The question is at which biaxial strain in the (010) plane the volume per atom of Cd2Hg2Te2SeS (Pmm2) reaches 30.97 Å³, within 0.03 Å³. This is answered by calculations with PBE+D4 in CP2K. Calculations can be carried out at -2.25, -1.5, -0.75 and 0 % only.

At −2.25 %, a value of 30.55 Å³ is obtained. The value so far is too low. Since stretching a crystal usually gives it more volume, the next run uses −1.5 %, which gives 30.77 Å³. A straight line through the last two runs reaches the target at about −0.82 %. The nearest available setting is −0.75 %, which gives 30.99 Å³. With this, the tolerance is satisfied and the search was stopped.